## Which of the crystals of space group P-4m2 meets the minimum direct gap target

Using r2SCAN in the unnamed plane-wave code, candidates from 14 crystals of space group P-4m2 are calculated in turn to find a minimum direct gap of 1.294 eV, within 0.090 eV.

Earlier calculations give the volume per atom of every candidate:

```
candidate   volume per atom (Å³)
MgZn2CdTe4                  31.5
NbInO4                      11.2
GaInAs2                     25.5
Zr2HfTiO8                   10.9
Al2GaInN4                   11.8
Zr3HfSe8                    24.0
ZnPbS2                      26.4
ZrTiO4                      10.6
Ga3AlAs4                    22.8
Al2GaTlSb4                  31.1
HfSn3O8                     11.3
Al3CuP2Te2                  23.7
YNbO4                       11.5
Al7GaAs8                    22.9
```

Among crystals of space group P-4m2, a larger volume per atom has mostly gone with a smaller minimum direct gap in earlier results, so that guides which candidate to try. Starting with NbInO4: 2.720 eV. Since the value is too high, Zr3HfSe8 is tried next for its larger volume per atom of 24.0 Å³. It gives 0.725 eV. Linear estimate from the last two results: a volume per atom of about 20.3 Å³. Next is Ga3AlAs4 (22.8 Å³), the closest left, with 1.288 eV. This is the crystal sought, and the search ends.